Search among crystals of four elements for a specified minimum direct gap

Which of 12 crystals of four elements has a minimum direct gap of 2.92 eV, to within 0.10 eV? Candidates are calculated one after another with PBE in CP2K 2026.2. The volume per atom of each candidate is known from earlier calculations and is listed below.

| candidate | volume per atom (Å³) |
|---|---|
| B3BiSbAs (P3m1) | 17.9 |
| YPb2BiO6 (Fm-3m) | 16.0 |
| SrTi2SnO6 (Amm2) | 12.8 |
| Sr3ZnPtO6 (R-3c) | 14.2 |
| Al2SiGeO7 (Cm) | 10.8 |
| Sr2ZrPbO6 (P4/mmm) | 15.3 |
| Li2TaVO6 (R-3) | 10.1 |
| Sc2TaNbO8 (P2) | 11.9 |
| ZrHf2TiO8 (C222) | 13.6 |
| LuSc2AlO6 (R3) | 11.4 |
| CaHf2PbO6 (Amm2) | 13.8 |
| Si2SnCO8 (P3) | 15.2 |

The search is guided by earlier results for crystals of four elements: in these, a larger volume per atom is mostly accompanied by a smaller minimum direct gap.

Sr3ZnPtO6 is taken as the starting candidate, and its minimum direct gap is found to be 2.54 eV.

This lies below the target. With its smaller volume per atom of 13.6 Å³, ZrHf2TiO8 is calculated next and gives 2.97 eV.

This crystal therefore meets the target of 2.92 eV within the tolerance and is the one sought.